We look among 10 crystals that contain germanium for one whose effective electron mass is 0.458 mₑ, to within 0.010 mₑ. Each candidate is calculated separately with GLLB-SC in GPAW 26.7.0. The crystal structures were relaxed beforehand with PBEsol, a different method from the one used here.

Known band gaps of the candidates, from earlier calculations:

| candidate | structure | band gap (eV) |
|---|---|---|
| SiGeS4 | I-4 | 3.918 |
| Ge2SnN4 | R3m | 1.945 |
| Ge3Sn3N8 | R-3m | 1.899 |
| Si3Ge3N8 | Pm | 5.199 |
| Hf3Ge3N8 | P-6 | 3.196 |
| MgGeN2 | R-3m | 4.329 |
| Ge5Te2Se2S | Cm | 0.534 |
| Ge2SiN4 | R3m | 3.732 |
| Ge2BiSbTe5 | Cm | 0.298 |
| ZnGeO3 | R-3 | 4.426 |

Earlier results on crystals that contain germanium link the two properties. Where the band gap is larger, the effective electron mass is mostly larger as well, and this guides which candidate to try.

We start with Ge2SiN4, which gives 0.377 mₑ.

Too low. So next a crystal with a larger band gap: MgGeN2, whose band gap is 4.329 eV. It gives 0.458 mₑ.

That settles it. This crystal is the one looked for.